The target is a bulk modulus of 32.4 GPa, within 7.0 GPa. The candidates are 13 crystals of four elements. They are calculated one after the other with SevenNet-0 in SevenNet.

Earlier calculations give the volume per atom for each candidate. The values are listed below.

| candidate | structure | volume per atom (Å³) |
|---|---|---|
| YScAlN3 | P3m1 | 11.6 |
| SrHfRu2O6 | Fm-3m | 12.1 |
| HfTiNb2O8 | Pm | 12.0 |
| Zr2SiGeO8 | I-4m2 | 11.8 |
| CaTa2SnO7 | Imma | 13.7 |
| TiSnPb2O6 | P4mm | 14.9 |
| Ti2NiSe2S2 | C2/m | 17.2 |
| Y4Br3ClO4 | I4mm | 23.0 |
| HfCo2PdSi4 | Pm | 13.9 |
| La3TiAl2O9 | P-3m1 | 11.5 |
| ScInCu2O4 | P312 | 13.7 |
| K2Na5AgSe4 | Cm | 27.2 |
| GaInAsP | Pmn2_1 | 24.8 |

Earlier results for crystals of four elements show that a larger volume per atom mostly goes with a lower bulk modulus. This guides the choice among these candidates.

For the first candidate, YScAlN3, the bulk modulus is 207.4 GPa.

The result is above the target, so we pick a crystal with a larger volume per atom. This is GaInAsP, with 24.8 Å³. It yields 56.5 GPa.

The last two results, joined by a straight line, suggest a volume per atom of about 26.9 Å³. Next is K2Na5AgSe4, whose volume per atom of 27.2 Å³ comes nearest. It gives 21.7 GPa.

The range from 24.8 Å³ to 27.2 Å³ is where the wanted volume per atom should lie. That range follows from the results so far and the rule that guided the search. It contains no untried candidate. The closest result was 21.7 GPa, for K2Na5AgSe4. The search ends here without a match.